**Selecting a crystal from gold-doped crystals by its substitution energy**

In this section I try to find which of 11 gold-doped crystals has a substitution energy of 1.4 eV to within 0.3 eV, calculating the substitution energy of one candidate after another with PBEsol in VASP 6.6.1.

The distance to the site's neighbours of each candidate is already known from earlier calculations and is listed in the table below.

| candidate | crystal structure | defect | mean distance to neighbours (Å) |
|---|---|---|---|
| InCu2Ag3 | P-6m2 | Au-doped, cell of 24 atoms | 2.8826 |
| SrPd2Ge2 | I4/mmm | Au-doped, cell of 25 atoms | 2.5737 |
| Ba2ZnSb2 | Ibam | Au-doped, cell of 30 atoms | 2.8235 |
| MgZnO2 | Pmmm | Au-doped, cell of 48 atoms | 2.2818 |
| ZnCd3Te4 | P-43m | Au-doped, cell of 32 atoms | 2.7019 |
| AlRu | P4/mmm | Au-doped, +3% biaxial strain in the (001) plane, cell of 32 atoms | 2.8226 |
| Mg2AsI | P3m1 | Au-doped, −0.75% biaxial strain in the (0001) plane, cell of 36 atoms | 2.5233 |
| La2PbS4 | I-42d | Au-doped, cell of 28 atoms | 2.9814 |
| Mg2HgTe2Se | I-4m2 | Au-doped, cell of 30 atoms | 2.6914 |
| MgScGaO4 | R3m | Au-doped, cell of 28 atoms | 2.2086 |
| NiCuSi | half-Heusler | Au-doped, cell of 24 atoms | 2.4230 |

Earlier results for gold-doped crystals show that those with a larger distance to the site's neighbours mostly have a lower substitution energy, and this trend was used to guide the choice of candidates. The search begins with Au-doped Ba2ZnSb2, for which the calculation gives 0.2 eV. Since the result is too low, I chose a crystal with a smaller distance to the site's neighbours next, namely Au-doped ZnCd3Te4 (2.7019 Å), and it gives 1.3 eV. Since this result lies within the tolerance, this crystal is the one being looked for, and the search was complete after two runs.